Selecting a crystal from point defects in crystals that contain oxygen by its maximum gap near the Fermi level

To find which of 15 point defects in crystals that contain oxygen reaches a maximum gap near the Fermi level of 2.4 eV within 0.1 eV, the candidates are calculated in turn with r2SCANh in the unnamed code. Before the search begins, the distance to the site's neighbours of each candidate is taken from earlier calculations and listed in the table that follows.

```
candidate  crystal structure                      defect  mean distance to neighbours (Å)
BaTiO3                  P4mm  Ge-doped, cell of 30 atoms                           2.4091
GeNi2O4               spinel  Br-doped, cell of 28 atoms                           2.3713
Mg2VO3                  Immm   S-doped, cell of 36 atoms                           2.3022
TaNO                    C2/m  Pb-doped, cell of 48 atoms                           2.2599
ScTaO4                  P2/c                    12.5% Ir                           1.9660
Ca2SnO4                 Pbam  Cd-doped, cell of 28 atoms                           2.2072
Bi2SeO2               I4/mmm                      25% Ga                           1.8949
SiO2                   I-42d                    6.25% Fe                           1.7638
ZnAg2SiO4                 Pc  Hg-doped, cell of 32 atoms                           2.2161
Si2N2O                Cmc2_1   W-doped, cell of 60 atoms                           1.9414
Sr3SiO                  Pnma   S-doped, cell of 40 atoms                           2.7998
HfO2                P4_2/nmc  Te-doped, cell of 48 atoms                           2.1442
SrTiO3                I4/mcm   K-doped, cell of 40 atoms                           2.3340
PbO2                    Pbcn   S-doped, cell of 24 atoms                           2.4884
LiLa2FeO6                R-3  Ru-doped, cell of 40 atoms                           1.9271
```

In earlier results for point defects in crystals that contain oxygen, the maximum gap near the Fermi level mostly falls as the distance to the site's neighbours rises, so that a larger distance to the site's neighbours goes with a smaller maximum gap near the Fermi level. The candidates are chosen accordingly.

Starting with Ru-doped LiLa2FeO6, the calculated maximum gap near the Fermi level is 2.0 eV. To bring the value up, the next candidate should have a smaller distance to the site's neighbours. The choice is SiO2 with 6.25% Fe, at 1.7638 Å, which gives 2.4 eV. That meets the target of 2.4 eV within the tolerance, and the search stops after two runs.